## Locating a prescribed effective hole mass within crystals of four elements

The aim is to find, among 11 crystals of four elements, one with an effective hole mass of 4.9 mₑ, within 0.1 mₑ. Candidates are calculated one after the other with PBE in Quantum ESPRESSO 7.5. Before these calculations, all structures had been relaxed with PBEsol. From earlier calculations, the band gap is known for each candidate. The values are:

```
candidate   structure  band gap (eV)
MgZnCd2S4        P3m1            1.6
HfSiGe2O8        Cmmm            2.4
LaMg2Te3F       P-6m2            1.5
Al2GaInS6       P-3m1            1.0
MgZnSi2O6        C2/c            4.2
ZrHfPb2O6        P4mm            2.2
NaLiAl2S4      C222_1            3.5
Sc4AlGaN6          Cm            0.9
ZrSi2GeO8        Cmm2            2.5
Cs2AgSbCl6      Fm-3m            1.2
ZrTiPb2O6         R3m            2.6
```

The choice of the next candidate follows a trend from earlier results for crystals of four elements: where the band gap is larger, the effective hole mass is mostly larger as well. Run 1: ZrTiPb2O6, with an effective hole mass of 0.6 mₑ. The result falls short of the target. Next comes MgZnSi2O6, whose band gap is larger at 4.2 eV. Result: 4.9 mₑ. With this result inside the tolerance, the crystal is identified and the search is complete after two runs.